We ask which of 10 crystals that contain iodine has a band gap of 2.1 eV, within 0.1 eV. The band gap is calculated with LAK in VASP 6.6.1, one candidate at a time. The crystal structures entering these calculations had been relaxed with PBE in a prior step.

For every candidate, the mean atomic mass is known in advance and is given in the following table.

| candidate | structure | mean atomic mass (u) |
|---|---|---|
| Ag4I3Cl | Pm-3m | 105.95 |
| CsPbI2Cl | P4/mmm | 125.87 |
| Ca4AsPI2 | C2/m | 65.00 |
| Rb2Sn2I3Cl3 | Pmmm | 89.54 |
| Li12IBr2Cl9 | C2/m | 28.71 |
| Rb2Ge2I3Cl3 | Pmmm | 80.32 |
| Ag6TeSI2 | C2 | 106.07 |
| CsKSn2I6 | P4/mmm | 117.08 |
| Pb2SbI | P4/mmm | 165.76 |
| Ca4SbPI2 | C2/m | 70.86 |

The choice of candidates is guided by earlier results for crystals that contain iodine, in which a higher mean atomic mass usually came with a smaller band gap. The search starts with Ag6TeSI2, whose band gap is found to be 1.1 eV. Since the value is too low, we move to a crystal with a lower mean atomic mass, namely Rb2Ge2I3Cl3 at 80.32 u. Its result is 0.3 eV. Against the guiding tendency, Rb2Ge2I3Cl3 ends up further from the target, a reminder that the mean atomic mass is not all that counts. We carry on. Since the value is too low, we move to a crystal with a lower mean atomic mass, namely Li12IBr2Cl9 at 28.71 u. Its result is 5.5 eV. A straight line through the last two results puts the target at a mean atomic mass of about 62.45 u. Among the remaining candidates, Ca4AsPI2 comes nearest, at 65.00 u, and it gives 2.1 eV. This crystal is therefore the one being looked for, and the search stops.